We want to find the biaxial strain in the (001) plane at which the density of states near the Fermi level of TiCo (CsCl type) comes to 1.237 states/eV per atom, to within 0.006 states/eV per atom, using PBEsol calculations in GPAW. The calculations can be done at -1.5, 0, +1.5 and +3 % and at no other settings.

Our first calculation was done at +1.5 %. It gives 1.152 states/eV per atom.

The result falls short of the target, but one run alone cannot show which way to move. We therefore ran 0 %, which gives 1.146 states/eV per atom.

The direction was wrong. On the other side, at +3 %, the result is 1.239 states/eV per atom.

That result falls inside the tolerance, and the search ends after three runs.

Interpolated between the calculated points, the value 1.237 states/eV per atom is reached at roughly +2.97 %.